Among 12 films that contain oxygen, we are looking for one whose electron affinity is 2.8 eV, to within 0.1 eV. Each candidate is calculated in turn with PBEsol in the unnamed plane-wave code. Earlier calculations give us a starting point: the mean nearest-neighbour distance of each candidate, shown in the table below.

| candidate | crystal structure | film | mean nearest-neighbour distance (Å) |
|---|---|---|---|
| BaY2NiO5(100) | Immm | 5.6 Å | 2.1540 |
| CaSnO3(10-11) | R-3 | 9.1 Å | 2.0608 |
| GeO2(110) | rutile | 6.3 Å | 1.8238 |
| YNbO4(010) | C2/c | 5.5 Å | 1.9037 |
| ScVO4(001) | I4_1/a | 10.6 Å | 1.7845 |
| LaTaSi2O8(100) | I-4m2 | 3.4 Å | 1.7252 |
| CdTiO3(10-11) | R-3 | 4.3 Å | 1.8723 |
| La2MgHfO6(11-20) | R-3 | 5.7 Å | 2.0534 |
| TaAlO4(010) | Pbcn | 11.3 Å | 1.8369 |
| BiVO4(100) | I4_1/amd | 3.7 Å | 1.7984 |
| CaFeSO(11-20) | P6_3mc | 3.7 Å | 1.9870 |
| KBrO3(11-20) | R3m | 14.8 Å | 1.8925 |

Earlier results for films that contain oxygen show that those with a larger mean nearest-neighbour distance mostly have a smaller electron affinity. We use this to guide the choice among the candidates.

We begin with YNbO4(010), which gives 3.1 eV.

That is too high, so next we take a crystal with a larger mean nearest-neighbour distance: CaFeSO(11-20), whose mean nearest-neighbour distance is 1.9870 Å. It gives 3.6 eV.

Here the rule of thumb did not hold, since CaFeSO(11-20) moved the result away from the target. The mean nearest-neighbour distance is only part of the picture, and the search continues. We are too high, which points to a crystal with a larger mean nearest-neighbour distance. With 2.0608 Å, CaSnO3(10-11) fits, and it gives 2.9 eV.

This crystal matches the target of 2.8 eV, so the search ends after three runs.